Among 13 crystals of three elements, I looked for one with a density of 16.285 g/cm³ (within 0.400 g/cm³), calculating candidates one by one with PBEsol in VASP 6.6.1. Each candidate's mean atomic mass, which was available beforehand, is given below.

```json
[
  {"candidate": "TaCr4C5", "structure": "R-3m", "mean atomic mass (u)": 45},
  {"candidate": "In2IBr", "structure": "Amm2", "mean atomic mass (u)": 109},
  {"candidate": "CaGa2As2", "structure": "P2_1/c", "mean atomic mass (u)": 66},
  {"candidate": "AlBiO3", "structure": "cubic perovskite", "mean atomic mass (u)": 57},
  {"candidate": "AlAuS2", "structure": "R-3m", "mean atomic mass (u)": 72},
  {"candidate": "YAg3Br6", "structure": "Fm-3m", "mean atomic mass (u)": 89},
  {"candidate": "InNiAu2", "structure": "I-4m2", "mean atomic mass (u)": 142},
  {"candidate": "TaNbW4", "structure": "F-43m", "mean atomic mass (u)": 168},
  {"candidate": "TiTa2W", "structure": "C2/c", "mean atomic mass (u)": 148},
  {"candidate": "Al4CuRh", "structure": "Cmmm", "mean atomic mass (u)": 46},
  {"candidate": "La2Al3Pb", "structure": "Pmm2", "mean atomic mass (u)": 94},
  {"candidate": "GeTeS4", "structure": "Cmmm", "mean atomic mass (u)": 55},
  {"candidate": "Na2PbO2", "structure": "I4/mmm", "mean atomic mass (u)": 57}
]
```

Earlier results for crystals of three elements show that those with a higher mean atomic mass mostly also have a higher density, and this is used to guide the choice of candidates. For the first candidate, Na2PbO2, the density comes out as 5.946 g/cm³. Too low, so TiTa2W was next, as its mean atomic mass of 148 u is higher. The result was 14.751 g/cm³. A linear estimate from the last two points places the target near a mean atomic mass of 164 u. The closest remaining candidate is TaNbW4, at 168 u, which yielded 16.326 g/cm³. This is the crystal in question, and the search ends after three runs.